**Finding the pressure that gives TiNb4C2N3 (R-3m) a chosen lattice parameter c**

At which pressure does the lattice parameter c of TiNb4C2N3 (R-3m) equal 38.275 Å, within 0.020 Å? Calculations with PBE in VASP 6.6.1 settle it. The search is limited to 0, 2.5, 5 and 7.5 GPa. Runs cannot be made at any other setting.

The opening run uses 0 GPa. It yields 38.386 Å. So far the result is too high. Since pressure usually shortens the lattice parameters, the search moves to 2.5 GPa. That run gives 38.280 Å. With 38.280 Å at 2.5 GPa, the target of 38.275 Å is reached. That took two runs.